## Which biaxial strain in the (11-20) plane gives the strain normal to the plane we want for BN (wurtzite)

We want the biaxial strain in the (11-20) plane at which BN (wurtzite) has a strain normal to the plane of −0.155 %, to within 0.040 %. To find it we run PET-OMat-S in UPET 0.3.1 at several settings. The setup allows runs at -2, -1, +1 and +2 % and at nothing in between.

Our first setting is +2 %. It gives −0.327 %. The value so far is too low. Since a crystal that is stretched in a plane usually gets thinner across it, the next setting to try is +1 %, which gives −0.167 %. −0.167 % at +1 % meets the target of −0.155 %, so we stop here after two runs.